Using CHGNet 0.3.0 in the chgnet package, we determine at which pressure the density of TiPt (CsCl type) comes to 12.8 g/cm³, within 0.1 g/cm³. Calculations are available only at the following settings: 0, 3, 6 and 9 GPa.

Run one is made at 6 GPa. It gives 13.1 g/cm³. The value so far is too high. Since pressure raises the density, the next setting to try is 3 GPa, which gives 12.8 g/cm³. Since this lies within the tolerance, the search is finished.